Target: a volume per atom of 22.964 Å³ for AlInAs2 (P-4m2), within 0.100 Å³. Setting varied: pressure. Method: PET-OMAD-S in UPET 0.3.1. The data set covers 0, 2, 4, 6 and 8 GPa and no other settings.

The first run, at 0 GPa, gives 25.408 Å³. Because pressure lowers the volume per atom, a value that is too high calls for a move to 2 GPa. The run with 2 GPa gives 24.636 Å³. A straight line through the last two runs reaches the target at about 6.3 GPa. The nearest available setting is 6 GPa. It gives 23.406 Å³. Drawing a straight line through the last two results puts the target near 7.4 GPa. The closest setting we can use is 8 GPa. The result is 22.903 Å³. This is close enough to 22.964 Å³. The search is complete.